This search looks for the biaxial strain in the (11-20) plane that gives NbB2 (P6/mmm) a Drude plasma energy of 8.599 eV, within 0.010 eV. All runs use PBEsol in the unnamed plane-wave code. The available settings are -1, 0, +1 and +2 %. No others can be run.

The search starts at 0 %, which gives 8.506 eV. The value lies below the target. A second run at +1 % should show the direction. It gives 8.408 eV. Drawing a straight line through the two latest runs points to about -0.9 %. So the next run is at -1 %, which gives 8.595 eV. The target was 8.599 eV. This result is within the tolerance. No further runs are needed.